Finding the biaxial strain in the (0001) plane that gives GaInSbP (P3m1) a target density

The question here is which biaxial strain in the (0001) plane brings the density of GaInSbP (P3m1) to 5.53 g/cm³ within 0.02 g/cm³, and we address it with LDA in CP2K 2026.2. Runs were possible at -2.4, -1.2, 0, +1.2 and +2.4 % and at no other settings, which limits the question to these points.

At 0 %, the initial run gives 5.33 g/cm³. The value so far was too low. Because stretching a crystal usually lowers its density, the next run used -2.4 %, which gave 5.53 g/cm³. That is close enough to the target of 5.53 g/cm³, and the search is complete after two runs.